The search concerned 10 crystals of space group Pca2_1. A mean nearest-neighbour distance of 2.026 Å, with a tolerance of 0.020 Å, was to be found, and the candidates were calculated one at a time at the PBEsol level with VASP. The mean atomic mass was available for every candidate in advance and is tabulated below.

```
candidate  mean atomic mass (u)
PdPtSe4                   102.9
PdTeS                      88.7
ZnSnO3                     46.4
PdPtS4                     71.6
MgSnO3                     38.2
GaAlN2                     31.2
TiSe2                      68.6
IrSbTe                    147.2
IrSbSe                    131.0
ZrHfO4                     55.6
```

The selection is guided by earlier results for crystals of space group Pca2_1, in which a higher mean atomic mass mostly went with a larger mean nearest-neighbour distance.

For TiSe2, calculated first, the result was 2.485 Å.

The value exceeds the target. Accordingly, GaAlN2, whose mean atomic mass is lower at 31.2 u, was calculated next and yielded 1.902 Å.

A linear estimate from the last two results indicated a mean atomic mass of about 39.2 u. The nearest remaining candidate, MgSnO3 (38.2 u), yielded 2.044 Å.

This crystal is therefore the one that was sought, and the search is ended.